Using PBE0 in VASP, we calculate the band gap of 11 crystals of three elements one by one until one comes within 0.2 eV of 6.7 eV. Before these calculations, all structures were relaxed with PBE+D3(BJ).

For each candidate the mean atomic mass is already available:

```
candidate	structure	mean atomic mass (u)
Ga2TeSe	R3m	87
GaAgBr4	Cmcm	83
TiPbBr6	R3	92
GaIn3Te4	P3m1	116
Sb8SeS11	Pm	70
Mo2Se3S	P-3m1	77
ZrSnS4	P3m1	56
Mg3H4O5	P-3m1	13
MgZnCl4	C2/m	39
Ga2TeSe	P-6m2	87
W2Se3S	P-6m2	106
```

To choose among the candidates, we lean on earlier results for crystals of three elements. In those, a higher mean atomic mass mostly came with a smaller band gap.

Starting with GaAgBr4, we get 4.6 eV.

Since that falls short, we go for a lower mean atomic mass. ZrSnS4, with a mean atomic mass of 56 u, gives 2.4 eV.

The result for ZrSnS4 went the wrong way, so the mean atomic mass alone does not decide it. We continue with the search. To bring the value up, we choose a crystal with a lower mean atomic mass, namely Mg3H4O5 (13 u). The result is 6.5 eV.

This crystal meets the target of 6.7 eV within the tolerance, and the search ends.